**Matching a target maximum zone-centre phonon frequency without LO shift among crystals that contain phosphorus**

The question was which of 12 crystals that contain phosphorus had a maximum zone-centre phonon frequency without LO shift of 318.20 cm⁻¹, within 10.00 cm⁻¹. The maximum zone-centre phonon frequency without LO shift was calculated for one candidate at a time with PBE in the unnamed code. Below, each candidate is listed with its volume per atom, taken from earlier calculations.

```
candidate  structure  volume per atom (Å³)
AlBSbP          P3m1                  19.8
InPO3            R32                  12.3
InP         wurtzite                  26.4
ZrPtP2        P4/nmm                  16.3
Sn2PbP2        P-4m2                  25.5
SnPN3           Amm2                  14.1
In5AsP4         Imm2                  27.0
Al4As2PN          Cm                  18.9
In2PN            R3m                  21.0
CaPd2P2       I4/mmm                  17.0
Ga2AsP            C2                  22.2
ScPS4            I-4                  25.6
```

Earlier results for crystals that contain phosphorus showed that those with a larger volume per atom mostly had a lower maximum zone-centre phonon frequency without LO shift, and this guided the choice of candidates.

1. In2PN was calculated first. Its maximum zone-centre phonon frequency without LO shift was 467.35 cm⁻¹.
2. To bring the value down, ScPS4 was calculated next, its volume per atom being 25.6 Å³ and thus larger. The result was 517.12 cm⁻¹.
3. ScPS4 went against the expected trend, moving away from the target, which showed that more than the volume per atom mattered. To bring the value down, In5AsP4 was calculated next, its volume per atom being 27.0 Å³ and thus larger. The result was 317.60 cm⁻¹.

This crystal matched the target of 318.20 cm⁻¹, and the search was ended after three runs.